Which of 8 crystals of space group Cmcm that contain boron has a maximum zone-centre phonon frequency without LO shift of 563.9 cm⁻¹, to within 9.0 cm⁻¹? We calculate the maximum zone-centre phonon frequency without LO shift for one candidate at a time, using PET-OMat-S in UPET. Before any calculation, the mean atomic mass of all candidates is known. It is listed below.

| candidate | mean atomic mass (u) |
|---|---|
| CoNi2B3 | 34.8 |
| CrB | 31.4 |
| Mo3B | 74.7 |
| MoB | 53.4 |
| CoB | 34.9 |
| Fe3NiB2 | 41.3 |
| Fe3B | 44.6 |
| VB | 30.9 |

For crystals of space group Cmcm that contain boron, earlier results indicate that mean atomic mass and maximum zone-centre phonon frequency without LO shift mostly run against each other. A higher mean atomic mass tends to mean a smaller value of maximum zone-centre phonon frequency without LO shift, and we let this steer the search.

The first candidate is CoB, and its maximum zone-centre phonon frequency without LO shift comes out as 679.0 cm⁻¹.

This is too high, so we turn to a crystal with a higher mean atomic mass: MoB, whose mean atomic mass is 53.4 u. It gives 649.2 cm⁻¹.

The value lies above the target, so the next candidate should have a higher mean atomic mass. We take Mo3B, with 74.7 u, and obtain 559.6 cm⁻¹.

The result meets the condition, so this is the crystal sought, found after three runs.